# Finding the biaxial strain in the (10-10) plane that gives TaC (P-62m) a target volume per atom

Calculations with PBEsol, done in VASP, are used to find the biaxial strain in the (10-10) plane at which the volume per atom of TaC (P-62m) comes to 11.733 Å³, within a tolerance of 0.009 Å³. For reference, the available settings are -3, -2, -1 and 0 %, and no others.

The search starts at 0 %, with a result of 11.924 Å³. The value so far is too high. Since stretching a crystal usually gives it more volume, the next run moves to −2 %, which gives 11.826 Å³.

A linear estimate based on the two most recent runs points to about −3.9 %. Running at the nearest setting, −3 %, gives 11.736 Å³. The value is now close enough to 11.733 Å³, and the search ends after three runs.

Each run mentioned above is listed here, from first to last.

```
strain (%)  volume per atom (Å³)
0                         11.924
−2                        11.826
−3                        11.736
```